**Searching films that contain silicon for a crystal with a wanted ionisation energy**

Which of 12 films that contain silicon has an ionisation energy of 4.336 eV, within 0.100 eV? We calculate the ionisation energy one candidate at a time with r2SCAN in VASP 6.6.1.

The table below lists the band gap for every candidate, taken from earlier calculations.

| candidate | crystal structure | film | band gap (eV) |
|---|---|---|---|
| SiGe(10-10) | wurtzite | 16.9 Å, H-capped | 0.853 |
| Si5C(100) | I-4m2 | 7.1 Å, H-capped | 0.380 |
| Cs2SiF6(110) | Fm-3m | 6.3 Å | 7.425 |
| Si3Ge(100) | Pmn2_1 | 7.8 Å, H-capped | 1.986 |
| NbSi2BiO8(100) | I-4m2 | 3.4 Å | 1.478 |
| GeSiC2(100) | P-4m2 | 7.9 Å, H-capped | 2.455 |
| CdSiSbN(11-20) | P3m1 | 3.9 Å | 1.839 |
| ZrSiGe2O8(010) | Cmmm | 9.6 Å | 2.439 |
| SiGeN2O(010) | Cc | 8.5 Å | 2.831 |
| Li2SiO3(110) | Cmc2_1 | 9.2 Å | 5.041 |
| SiSn(0001) | P-6m2 | 13.9 Å, H-capped | 0.535 |
| SnSiO4(010) | Cmmm | 12.9 Å | 2.191 |

For films that contain silicon, earlier results suggest that the ionisation energy is mostly higher where the band gap is larger, and the search follows this trend.

The first result, for GeSiC2(100), is 4.886 eV. The result is above the target. Next is CdSiSbN(11-20), with a smaller band gap of 1.839 eV, giving 5.081 eV. For CdSiSbN(11-20), the value went the wrong way despite its band gap, which shows that other factors matter too. The search goes on. To bring the value down, the search moves to a smaller band gap and takes SiGe(10-10) (0.853 eV), which gives 4.398 eV. That matches the target of 4.336 eV, so this is the crystal sought.